### Biaxial strain in the (001) plane and the mean nearest-neighbour distance of Cu5AuSn2 (Amm2)

The biaxial strain in the (001) plane is sought at which the mean nearest-neighbour distance of Cu5AuSn2 (Amm2) comes to 2.621 Å, to within 0.001 Å. Runs use PBEsol with VASP 6.6.1. The entries for this crystal cover -2.25, -1.5, -0.75 and 0 % and no other settings.

Starting at -0.75 %, the run gives 2.629 Å.

The last result is too high. As stretching a crystal usually moves its atoms apart, the next candidate is -1.5 %, whose run gives 2.621 Å.

This satisfies the tolerance. No more settings are tried.